Here I determine, with CHGNet 0.3.0 calculations in the chgnet package, the biaxial strain in the (001) plane at which LiCr2InF8 (I422) has a strain normal to the plane of -1.09 % within 0.10 %. Only the settings -2.4, -1.2, +1.2 and +2.4 % can be calculated here.

Starting at +1.2 %, I get -0.58 %. So far the result is too high, and a crystal that is stretched in a plane usually gets thinner across it. I therefore tried +2.4 % next and got -1.09 %. With this, the search is done. The result is within the tolerance, and it took two runs.